At which biaxial strain in the (001) plane does the in-plane stress of Pt2SiGe (Pmc2_1) reach -3.30 GPa, within 0.60 GPa? Calculations with PBE in VASP 6.6.1 answer this. Each candidate setting must come from this list: -3, -1.5, +1.5 and +3 %.

We start at +1.5 % and obtain 2.93 GPa. So far the result is too high, and physics points the way: more stretching needs more tensile stress. The search therefore tries -3 % and obtains -6.76 GPa. A linear estimate places the target around -1.4 %. We take the nearest setting, -1.5 %, and obtain -3.47 GPa. The value falls inside the tolerance around the target, which ends the search after three runs.